Using SevenNet-l3i5 in SevenNet 0.13.0, I looked for the biaxial strain in the (100) plane that brings the in-plane stress of Nb2CN (Pmm2) to -11.1 GPa, to within 1.0 GPa. Keep in mind that we can run it at -2, -1, +1 and +2 %, and at no other setting.

I started at -1 %, which gave -5.4 GPa. The value so far is too high. Since more stretching needs more tensile stress, the next setting belongs on the side that corrects this, so I tried -2 %, which gives -11.2 GPa.

This result is close enough to -11.1 GPa, so no further runs are needed. The search took two runs in total. An interpolation between the runs suggests that exactly -11.1 GPa would be reached near -1.98 %.